## Solving for the number of layers at which ZrPI (P3m1) reaches a target energy above the bulk

Task: find the number of layers that brings the energy above the bulk of ZrPI (P3m1) to 0.57 J/m². The result may deviate by 0.01 J/m². We compute with PBE+D3(BJ) in GPAW 26.7.0. The available settings are 1, 2, 3 and 4 layers. No others can be used.

At 1 layer, the first run yields 0.48 J/m². An extreme setting was tried first. The value there is too low. Only one direction is left open. Setting 3 layers is run next. It yields 0.64 J/m². Between 1 layer and 3 layers, the value passes the target. So we run at 2 layers. This gives 0.57 J/m². This matches the target of 0.57 J/m² within the tolerance. The search ends after three runs.

The next table gives each run from this solution in sequence.

| layers | energy above the bulk (J/m²) |
|---|---|
| 1 | 0.48 |
| 3 | 0.64 |
| 2 | 0.57 |